You want to know what pressure brings the lattice parameter b of SiGe15 (Pm) to 3.9431 Å, give or take 0.0020 Å. I find out with Tersoff in LAMMPS 22 Jul 2025. I can run the calculations at 0, 1, 2 and 3 GPa and at no other settings.

Starting at 0 GPa, I get a value of 3.9900 Å. The value so far is too high. Since pressure usually shortens the lattice parameters, I move to 2 GPa, which gives 3.9574 Å. Going by a straight line through the last two points, the target lies at about 2.9 GPa. So I take 3 GPa, the nearest setting, which gives 3.9424 Å. This meets the target 3.9431 Å within the tolerance, so no further runs are needed.